You wanted to know at which biaxial strain in the (11-20) plane CoGe (R-3m) has a maximum atomic spin moment of 0.257 μB, to within 0.005 μB. I ran PBEsol in VASP at several settings to find out. Keep in mind that the calculations can only be done at -0.5, 0, +0.5 and +1 %.

Starting at 0 %, the calculation gave 0.202 μB. Too low, but with only one run I couldn't tell which way to move. A second run at +1 % gave 0.257 μB. This lands close enough to the target of 0.257 μB, and the search ended after two runs.